Crystals that contain lead screened for a target formation energy

Calculations with r2SCAN (VASP) were run on one candidate after the other to find which of 11 crystals that contain lead has a formation energy of −0.9366 eV/atom, with a tolerance of 0.0600 eV/atom. The mean atomic mass is already known for every candidate and is listed below.

```
candidate,structure,mean atomic mass (u)
CdSnPbS3,P3m1,89.08
SnPb2Se3,I4/mmm,128.34
TaPb2SbO6,P4/mmm,81.31
Mg3SnPb2Se6,C2/m,89.99
Hg5PbSe3S3,Cm,128.60
HfPbN2,P4/nmm,103.43
WPbO4,P2_13,75.84
Sn3PbSe2S2,P4/mmm,98.17
Pb8TeSe7,C2/m,146.12
BaTi2PbO6,P4mm,53.63
CdPbO3,R-3,73.52
```

For crystals that contain lead, earlier results indicate that the formation energy is mostly higher where the mean atomic mass is higher. This relation was used to choose candidates.

For CdPbO3, the first candidate, the result is −1.1487 eV/atom. Since the value is below the target, the next choice is WPbO4, whose mean atomic mass is higher at 75.84 u. The result is −2.0522 eV/atom. The result for WPbO4 moved away from the target, contrary to the rule of thumb, so the mean atomic mass is evidently not all that counts. Since the value falls short, a candidate with a higher mean atomic mass comes next. That is HfPbN2 (103.43 u), which gives −0.9415 eV/atom. This matches −0.9366 eV/atom within the tolerance, and the search ends with this crystal.